The goal is to find the biaxial strain in the (001) plane at which the volume per atom of SiGe2SnO8 (C2/m) comes to 9.97 Å³, give or take 0.01 Å³. The tool for this is MACE-MPA-0, run in MACE. Runs were possible at a fixed set of values, namely -1, -0.5, 0, +0.5 and +1 %.

The search begins at 0 %, which gives 9.92 Å³. The result is too low. Basic physics says that stretching a crystal usually gives it more volume. This makes +0.5 % the sensible next setting. It returns 9.97 Å³. That counts as a match for 9.97 Å³. The search stops after two runs.